Sifting through crystals of space group I-4 in pursuit of a given formation energy

We look for a crystal with a formation energy of -3.1410 eV/atom, within 0.0200 eV/atom, among 10 crystals of space group I-4, calculating one candidate after another with PBEsol in VASP.

Earlier calculations already give the volume per atom of each candidate, as the table below shows.

<table>
<tr><th>candidate</th><th>volume per atom (Å³)</th></tr>
<tr><td>Al4GaP5</td><td>20.40</td></tr>
<tr><td>Ga5Sb4P</td><td>26.60</td></tr>
<tr><td>GeSnTe4</td><td>33.78</td></tr>
<tr><td>Ga5Sb4N</td><td>23.89</td></tr>
<tr><td>Ga5Sb4As</td><td>27.26</td></tr>
<tr><td>ScTlAg2S4</td><td>24.03</td></tr>
<tr><td>YTi2NbO8</td><td>10.78</td></tr>
<tr><td>AlPS4</td><td>21.92</td></tr>
<tr><td>Be2SiSnP4</td><td>17.96</td></tr>
<tr><td>ZnGa2Se4</td><td>23.52</td></tr>
</table>

Among crystals of space group I-4, a larger volume per atom has usually gone hand in hand with a higher formation energy. That pattern steers the search.

We start with ZnGa2Se4, which gives -0.6159 eV/atom. Too high, so we turn to a smaller volume per atom, choosing YTi2NbO8 (10.78 Å³), which gives -3.1438 eV/atom. That settles it: this is the crystal that meets the target of -3.1410 eV/atom.